# Locating a desired elastic constant C33 among crystals of space group P3m1

To find which of 10 crystals of space group P3m1 has an elastic constant C33 of 104 GPa within 4 GPa, I calculated the candidates one by one using MACE at the MACE-MPA-0 level.

I list below the mean nearest-neighbour distance of the candidates, as known from earlier calculations.

| candidate | mean nearest-neighbour distance (Å) |
|---|---|
| NiIr2SiGe2 | 2.496 |
| PtSnPbC | 2.367 |
| Ge5Pb | 2.521 |
| Al2SbP | 2.459 |
| Cr2AlWN4 | 2.052 |
| ZnSnAsP | 2.495 |
| VAlC2 | 1.934 |
| Co2BrN | 1.950 |
| GaIn3As2N2 | 2.291 |
| Ca4AlGa3Si4H4 | 2.090 |

Earlier results show a tendency among crystals of space group P3m1: a larger mean nearest-neighbour distance mostly goes with a lower elastic constant C33. This served as a guide for the choice. A first calculation for GaIn3As2N2 gave 135 GPa. As the result was above the target, the next candidate needed a larger mean nearest-neighbour distance. PtSnPbC, with 2.367 Å, gave 155 GPa. Against expectation, PtSnPbC moved the value away from the target, and the mean nearest-neighbour distance is therefore not the whole story. With the result too high, a larger mean nearest-neighbour distance was called for, and Al2SbP (2.459 Å) came next, giving 132 GPa. With the result too high, a larger mean nearest-neighbour distance was called for, and Ge5Pb (2.521 Å) came next, giving 102 GPa. Its value matches the target of 104 GPa within the tolerance, so this is the crystal I was looking for.